The aim was to find the biaxial strain in the (0001) plane at which NbN (WC type) has a minimum optical phonon frequency of 529 cm⁻¹, to within 1 cm⁻¹, using MACE-MPA-0 calculations in MACE 0.3.16. Calculations are available only at -2.4, -1.6, -0.8 and 0 %, so the answer is limited to these settings.

At 0 %, the starting point, the result is 525 cm⁻¹.

With the first run at an extreme setting giving too low a value, there was only one way to go, and -1.6 % was run next, giving 534 cm⁻¹.

By a linear estimate from the last two results the target lies near -0.71 %, so the next run was at -0.8 %, the closest available, giving 530 cm⁻¹.

With this the target of 529 cm⁻¹ is met within the tolerance, and the search is complete.